Screening crystals of two elements by net spin moment per atom

Which of 8 crystals of two elements has a net spin moment per atom of 0.93 μB, within 0.07 μB? We calculate the net spin moment per atom candidate by candidate with LDA in SIESTA. The crystal structures stem from an earlier relaxation with PBE.

We take the density of states near the Fermi level of each candidate from earlier calculations and collect it in the table below.

<table>
<tr><th>candidate</th><th>structure</th><th>DOS within 0.2 eV of the Fermi level (states/eV per atom)</th></tr>
<tr><td>CoRu</td><td>Cmmm</td><td>1.791</td></tr>
<tr><td>Ni3Pt5</td><td>Cmm2</td><td>1.819</td></tr>
<tr><td>Ni2Au</td><td>C2/m</td><td>1.620</td></tr>
<tr><td>CrSi</td><td>P6_3/mmc</td><td>0.692</td></tr>
<tr><td>Fe3Co</td><td>Cmmm</td><td>0.855</td></tr>
<tr><td>Ni3Pt</td><td>C2/c</td><td>1.706</td></tr>
<tr><td>Co3Ir2</td><td>Immm</td><td>1.350</td></tr>
<tr><td>Fe7Co</td><td>Cmmm</td><td>0.966</td></tr>
</table>

Among crystals of two elements, a higher density of states near the Fermi level has mostly gone together with a smaller net spin moment per atom in earlier results, and the search makes use of this. The first candidate is Ni3Pt5, and its net spin moment per atom comes out as 0.38 μB. Too low. Next comes Ni2Au, with a lower density of states near the Fermi level of 1.620 states/eV per atom. We obtain 0.35 μB. With Ni2Au we move away from the target despite its density of states near the Fermi level. We keep searching. Since the result is too low, we go to a lower density of states near the Fermi level: Co3Ir2, at 1.350 states/eV per atom, gives 0.87 μB. That is within the tolerance, so the search has found its crystal.